# Which of the crystals that contain copper has the wanted Fermi velocity

Which of 8 crystals that contain copper has a Fermi velocity of 3.5 ×10⁵ m/s, within 0.2 ×10⁵ m/s? The Fermi velocity is calculated for one candidate at a time with PBEsol in GPAW. Known from earlier work, the volume per atom of each candidate is shown below.

```
candidate	structure	volume per atom (Å³)
CuSbTe2	R-3m	24.46
Co2Cu	CdI2 type	10.80
CuPt	P4/mmm	13.34
FeCu	R-3m	11.33
InCuAuPd	P3m1	18.57
Cu2AgSb	F-43m	16.19
TaAlCuPt	F-43m	14.85
Cu3Au	P-6m2	13.35
```

Within crystals that contain copper, earlier results link a larger volume per atom to a higher Fermi velocity in most cases. This points the search to the next candidate. For CuSbTe2, calculated first, the result is 8.8 ×10⁵ m/s. The result is above the target. We turn to Cu2AgSb, whose volume per atom is smaller at 16.19 Å³, and obtain 6.3 ×10⁵ m/s. The last value is too high. A smaller volume per atom points to Co2Cu, at 10.80 Å³, which gives 3.6 ×10⁵ m/s. This crystal is therefore the one sought, and the search ends after three runs.